**Finding the biaxial strain in its plane that gives BiSbTe2Se (single layer) a chosen mean nearest-neighbour distance**

The question here is at which biaxial strain in its plane the mean nearest-neighbour distance of BiSbTe2Se (single layer) reaches 3.0304 Å, to within 0.0020 Å. We answer it with PBEsol calculations in GPAW 26.7.0. Only a fixed set of settings is available for the runs, namely 0, +1, +2 and +4 %.

To start, we try 0 %, which gives 2.9920 Å. The result so far is too low. Since stretching a crystal usually moves its atoms apart, the next setting should lie on the side that corrects this, so we ran +1 %, which gave 3.0012 Å.

From a linear estimate based on the last two runs, about +4.2 % should reach the target. The closest setting available is +4 %, giving 3.0300 Å. That is close enough to the target of 3.0304 Å, and no further runs were needed. In total the search took three runs.